**Search among films that contain gold by work function**

Calculations with PBEsol in Quantum ESPRESSO are made, candidate by candidate, to find which of 9 films that contain gold reaches a work function of 5.04 eV within 0.05 eV.

The table below lists the mean nearest-neighbour distance of each candidate, taken from earlier calculations.

```
candidate         crystal structure                    film  mean nearest-neighbour distance (Å)
CuAuSb2(10-10)                P-3m1                   7.4 Å                                2.620
Li2Cd3Au5(11-20)                  –  8 Å, Li at the surface                                2.775
LiAuSn2(10-10)                P-3m1                   3.8 Å                                2.657
Cu9Au2Pt(0001)                P-3m1                  12.8 Å                                2.575
In4Au(001)                     Ccce                   6.4 Å                                2.719
AuPt(101)                    P4/mmm                   3.7 Å                                2.695
MgAu(110)                 CsCl type                   4.6 Å                                2.770
Ca3Au(010)                     Pnma                   9.7 Å                                2.982
AlAu2Sn(11-20)                P-6m2                   6.1 Å                                2.637
```

Earlier results for films that contain gold show that those with a larger mean nearest-neighbour distance mostly have a smaller work function. For films that contain gold, this is used to guide the choice. The work function of Li2Cd3Au5(11-20), taken first, comes out as 3.81 eV. With the result too low, Cu9Au2Pt(0001) is calculated next, as its mean nearest-neighbour distance of 2.575 Å is smaller. The value obtained is 5.11 eV. A linear estimate from the last two results places the target at a mean nearest-neighbour distance near 2.586 Å. The closest remaining candidate is CuAuSb2(10-10), at 2.620 Å, which yields 4.28 eV. In total, three runs were made. According to the results and the rule of the search, the mean nearest-neighbour distance of the wanted crystal should lie between 2.575 Å and 2.620 Å. Since no untried candidate has a value in that range, the search is stopped. The nearest result was that of Cu9Au2Pt(0001), 5.11 eV.